YFe2Ge2 (I4/mmm): finding the right biaxial strain in the (001) plane for a target mean nearest-neighbour distance

What biaxial strain in the (001) plane puts the mean nearest-neighbour distance of YFe2Ge2 (I4/mmm) at 2.4673 Å? Within 0.0006 Å is good enough. We try settings one by one with PBEsol in VASP 6.6.1. We can't pick any setting we like. We can run at 0, +0.75, +1.5 and +2.25 %, and only there.

Start with 0 %. It comes out at 2.4617 Å. Right now we are too low. Here is the physics: stretching a crystal usually moves its atoms apart. That points to +0.75 %. The result is 2.4646 Å.

Draw a straight line through the last two runs. It hits the target at about +1.45 %. The nearest setting we can use is +1.5 %. There we get 2.4670 Å. That is close enough to 2.4673 Å. The search is done after three runs.

Here is the full list of runs, in the order they were done.

| strain (%) | mean nearest-neighbour distance (Å) |
|---|---|
| 0 | 2.4617 |
| 0.75 | 2.4646 |
| 1.5 | 2.4670 |